The aim is to find, among 11 crystals of space group Imm2, one with a bulk modulus of 49.57 GPa to within 1.00 GPa. Each candidate is calculated in turn with PET-MAD-S 1.6 in UPET 0.3.1. The table lists the mean nearest-neighbour distance for each candidate, taken from earlier calculations.

| candidate | mean nearest-neighbour distance (Å) |
|---|---|
| GaInBSb3 | 2.5328 |
| In5Sb3P2 | 2.6448 |
| Ga3SbAsP | 2.4628 |
| Cd4HgTe4S | 2.7254 |
| Al3AsP2 | 2.3850 |
| Al2GaSb2As | 2.5389 |
| Zn5Te2Se3 | 2.4899 |
| Ga3As2N | 2.1354 |
| Ga3Bi2P | 2.5028 |
| SrCaBi | 3.3542 |
| AlIn2As2P | 2.5207 |

For crystals of space group Imm2, earlier results link a larger mean nearest-neighbour distance to a lower bulk modulus in most cases. Candidates are picked with this in mind.

1. Starting with SrCaBi, we obtain 28.59 GPa.
2. To raise the value, the next candidate has a smaller mean nearest-neighbour distance. This is Cd4HgTe4S at 2.7254 Å, giving 39.93 GPa.
3. A straight line through the last two results puts the target at a mean nearest-neighbour distance of about 2.1909 Å. Of the remaining candidates, Ga3As2N comes nearest (2.1354 Å), and it gives 87.40 GPa.
4. A linear estimate from the last two results gives a mean nearest-neighbour distance of about 2.6056 Å. The closest remaining candidate is In5Sb3P2, at 2.6448 Å, which yields 49.96 GPa.

This is within the tolerance, so this crystal is the one sought.